**Screening of crystals of two elements for a prescribed Fermi velocity**

Sought is the crystal among 10 crystals of two elements with a Fermi velocity of 8.895 ×10⁵ m/s, within 0.200 ×10⁵ m/s. The Fermi velocity is calculated one candidate at a time with PBE in ABINIT 10.8.3. For each candidate, the volume per atom from previous calculations is shown in the table below.

```
candidate     structure  volume per atom (Å³)
TiAl              P-3m1                  16.9
Al2W       antifluorite                  19.0
WSi             WC type                  15.0
NbN         zinc blende                  13.5
AgSn2            P6/mmm                  24.9
TiRh             P4/mmm                  15.0
TaAl               R-3m                  17.3
NbCu            WC type                  15.5
InPt3        Cu3Au type                  16.6
CaIn          CsCl type                  28.9
```

The choice is guided by a trend seen in earlier results for crystals of two elements: the volume per atom and the Fermi velocity mostly rise together.

TiAl is calculated first, giving 3.646 ×10⁵ m/s. This is too low, so a crystal with a larger volume per atom is taken next: CaIn, with 28.9 Å³. It gives 8.776 ×10⁵ m/s. This crystal is therefore the one that was sought, and the search ends.